TiN (rock salt): the strain along [111] under uniaxial stress that gives a chosen volume per atom

Search over strain along [111] under uniaxial stress for TiN (rock salt). Target volume per atom: 9.394 Å³ within 0.006 Å³. Each run is an MEAM calculation in LAMMPS 22 Jul 2025. Calculations can be done for -3.6, -2.4, -1.2 and 0 % and for no other settings.

First setting -2.4 %. The value comes out as 9.430 Å³.

Current value: too high. Since stretching a crystal usually gives it more volume, the search moves toward -3.6 %. The run at -3.6 % gives 9.396 Å³.

This is within the tolerance. The search ends here.